Looking for the strain along [010] under uniaxial stress that gives LiYO2 (P2_1/c) a volume per atom of 12.720 Å³ (within 0.006 Å³). Using PBEsol in Quantum ESPRESSO 7.5. Settings are limited to -3.6, -2.4, -1.2 and 0 %. Other values cannot be run.

Initial setting 0 %. Got 12.752 Å³.

The result is too high. From physics, stretching a crystal usually gives it more volume. So the search goes to -2.4 %. It gives 12.680 Å³.

By a straight line through the last two points, the target lies at about -1.1 %. The run at -1.2 %, the closest setting available, gives 12.719 Å³.

Close enough to 12.720 Å³. Search done after three runs.